### Tuning the in-plane stress of GaIn4Sb4P (Cm) by biaxial strain in the (010) plane

The question here concerns GaIn4Sb4P (Cm): for what biaxial strain in the (010) plane is its in-plane stress equal to -1.90 GPa, within 0.20 GPa? I address it with PET-MAD-S 1.6+D3(BJ), as implemented in UPET 0.3.1. The available data are limited to the settings -2, -1, +1 and +2 %.

The first run, at +1 %, gives 0.90 GPa.

The search has so far produced a value that is too high. As more stretching needs more tensile stress, the setting to try next is -1 %. Its result is -0.97 GPa.

Drawing a straight line through the two most recent points, I expect the target at about -2.0 %. The nearest setting I can use is -2 %, giving -1.99 GPa.

This meets the target of -1.90 GPa within the tolerance, which concludes the search.